Search over share of Zr replaced by Ti for a target longitudinal speed of sound of ZrH2 (I4/mmm)

For ZrH2 (I4/mmm), I searched for the share of Zr replaced by Ti that brings the longitudinal speed of sound to 5.802 km/s ± 0.060 km/s. All runs used PBEsol in Quantum ESPRESSO 7.5. I can only run calculations at the following settings: 0, 25, 75 and 100 %.

I began with a run at 0 %, which gave 5.632 km/s. I started at the end of the available range and got a value that was too low. That leaves only the settings on one side, and I continued with 75 %, which gave 6.352 km/s. The linear estimate from the two latest runs is 18 %. Taking the nearest setting, 25 %, I obtained 5.792 km/s. The result lies within the tolerance of the target, so no further runs are needed.